For 9 crystals of space group P-6m2, the task is to find one whose density equals 9.826 g/cm³ within 0.300 g/cm³, by calculating the density of single candidates in VASP with r2SCAN.

The mean atomic mass of each candidate is already known and is listed below.

```
candidate,mean atomic mass (u)
Cu3Mo,72
Ni4GeSn,71
Pt3Ru5,136
K2SnPbO4,59
ZrGeN2,48
Al5Hg,56
NiRh3,92
ScZn2Se3F,62
ZnIn2SnO6,51
```

In earlier results for crystals of space group P-6m2, the mean atomic mass and the density mostly rise together: a higher mean atomic mass goes with a higher density. This trend is used in selecting the next candidate. ZrGeN2 was calculated first and yielded 6.231 g/cm³. Being below the target, the result points to a higher mean atomic mass. For Cu3Mo (mean atomic mass 72 u), the calculation gave 9.278 g/cm³. As the last result is too low, NiRh3, with a higher mean atomic mass (92 u), was calculated next and gave 11.645 g/cm³. The range from 72 u to 92 u is indicated for the mean atomic mass of the wanted crystal by the results so far and by the rule used to guide the search. No untried candidate is found in that range, so the search is closed without a result. The closest value obtained was that of Cu3Mo, 9.278 g/cm³.